## Finding the biaxial strain in the (0001) plane that gives WS2 (R3m) the wanted density

At which biaxial strain in the (0001) plane does WS2 (R3m) have a density of 8.08 g/cm³? We accept a deviation of 0.03 g/cm³. The calculations use PBE+D3(BJ) in GPAW 26.7.0. The available settings are -4.5, -3, -1.5 and 0 %. No other values can be used.

At 0 %, the first run gives 7.91 g/cm³. The value so far is too low. Since stretching a crystal usually lowers its density, we move to -3 %. It gives 8.28 g/cm³.

We draw a straight line through the last two results. It meets the target at about -1.4 %. We run at -1.5 %, the closest setting we have, and get 8.09 g/cm³. This is close enough to 8.08 g/cm³. We stop after three runs.

The next table shows every run described above, in order.

<table>
<tr><th>strain (%)</th><th>density (g/cm³)</th></tr>
<tr><td>0</td><td>7.91</td></tr>
<tr><td>-3</td><td>8.28</td></tr>
<tr><td>-1.5</td><td>8.09</td></tr>
</table>